## Matching a wanted Debye temperature within crystals of space group P6_3/mmc

Among 14 crystals of space group P6_3/mmc, we are looking for a Debye temperature of 315.1 K, within 20.0 K, calculating one candidate after another with PBEsol in the unnamed code. For guidance we have the mean atomic mass of all candidates, as follows:

```
candidate  mean atomic mass (u)
Ti2SiN                    34.46
Ni3Pd                     70.62
BaAgBi                   151.39
Mn3Si                     48.22
ScTlS2                    78.36
Rb3W2Cl9                  67.37
Nb2Al3Ni                  54.24
YTaN2                     74.47
Ti2AlB                    33.38
CaCd2                     88.30
Cu3Sn                     77.34
Zr2InC                    77.32
ZrAlNi2                   58.90
Nb2Al3Pt                  76.97
```

Among crystals of space group P6_3/mmc, a higher mean atomic mass has mostly gone with a lower Debye temperature in earlier results, so that is our guide here. We began with Ni3Pd, whose Debye temperature comes out at 388.8 K. To bring the value down to the target, we chose a crystal with a higher mean atomic mass, namely ScTlS2 at 78.36 u. The result is 275.9 K. A straight line through the last two results puts the target at a mean atomic mass of about 75.67 u. Of the candidates left, YTaN2 comes closest, with 74.47 u, and it gives 592.8 K. Too high. Going to a higher mean atomic mass, we tried Cu3Sn (77.34 u) and got 312.8 K. With that, we have found the crystal we wanted, and no further candidates need checking.